For Sc2AlInO6 (R3), we look for the biaxial strain in the (0001) plane at which the mean nearest-neighbour distance comes to 2.007 Å, allowing a deviation of 0.002 Å. Each run uses PBE in VASP. Calculations are available only at the following settings: -2, -1, 0, +1 and +2 %.

At +2 %, the first result is 2.017 Å. So far the result is too high. We know that stretching a crystal usually moves its atoms apart. Following that, the next run uses +1 % and yields 2.006 Å. That value lies close enough to the target of 2.007 Å, and the search stops after two runs.